At which biaxial strain in the (001) plane does the volume per atom of TaNbV2O8 (Pm) come to 11.417 Å³, within 0.007 Å³? Calculations with PBE in VASP 6.6.1 are used to answer this. Results can be obtained for 0, +0.5, +1 and +1.5 %, and for no setting in between or beyond.

A first run at 0 % yields 11.323 Å³.

The last result is too low. Given that stretching a crystal usually gives it more volume, the search moves to +1 %. This setting yields 11.416 Å³.

The result lies close enough to the target of 11.417 Å³, so no further run is needed.